The aim was to find the strain along [010] under uniaxial stress at which the transverse strain of NiCu5Sn2 (Pmm2) reached 0.276 %, within 0.050 %. Calculations with PBE in the unnamed plane-wave code were used. Runs were possible only at -1.6, -0.8, +0.8 and +1.6 %.

A first calculation at +1.6 % returned −0.525 %. It is known that a crystal that is stretched in one direction usually shrinks across it. Because the current value was too low, +0.8 % was chosen next. It gave −0.258 %. The last two results, joined by a straight line, pointed to about −0.80 %. The nearest setting was −0.8 %, which gave 0.260 %. As this lay within the tolerance, the search stopped here, having used three runs.